The target is a strain normal to the plane of -0.95 % (within 0.20 %) for ZnCdSeS (Pmm2). Calculations with PBE in CP2K locate the required biaxial strain in the (001) plane. Runs are available at -1.6, -0.8, +0.8 and +1.6 % and at no intermediate values.

At +1.6 %, the initial calculation yields -1.96 %. Physical reasoning sets the next step: a crystal that is stretched in a plane usually gets thinner across it. As the value is too low, the search continues at -0.8 % and obtains 1.01 %. From a straight line through the two latest results, the target lies near +0.78 %. We use +0.8 %, the closest setting, and obtain -0.98 %. This lies within the tolerance of the target, so the search ends after three runs.